The question is simple to state: what pressure gives SiCO4 (Cmmm) a mean nearest-neighbour distance of 1.6391 Å, to within 0.0007 Å? Calculations with rev-vdW-DF2 in VASP provide the answer. For this question, I am limited to 0, 2, 4 and 8 GPa.

My first run is at 0 GPa. The result is 1.6354 Å. The first run sat at one end of the available settings and fell short. That leaves me settings on one side only. The next is 4 GPa, and it gives 1.6431 Å. A linear estimate based on the last two runs gives about 1.9 GPa. Since 2 GPa is the nearest setting available, I run it and find 1.6394 Å. This is within the tolerance, so the search ends here.